## Picking a crystal by its volume per atom from crystals of space group Pn-3m

One of 9 crystals of space group Pn-3m is wanted whose volume per atom is 24.635 Å³ within 0.500 Å³. The volume per atom comes from WC runs in SIESTA, one crystal per run.

The candidates and their known mean atomic mass:

```
candidate  mean atomic mass (u)
Cu2O                         48
Cu2Se                        69
Ag2O                         77
In2O                         82
Li2O                         10
Zn3Sb2                       88
KNa3O2                       23
SiC2N4                       15
Au2S                        142
```

Earlier results for crystals of space group Pn-3m show that those with a higher mean atomic mass mostly have a larger volume per atom. This guides the choice of candidates.

The first candidate is Cu2Se, with a volume per atom of 23.515 Å³. The value falls short of the target, so the next candidate has a higher mean atomic mass. Ag2O, at 77 u, gives 17.662 Å³. The result for Ag2O moved away from the target, against the rule of thumb, so the mean atomic mass is not all that matters. Since that is too low, Au2S, with a higher mean atomic mass of 142 u, is next. Result: 24.177 Å³. This crystal is the one sought, and the search ends here.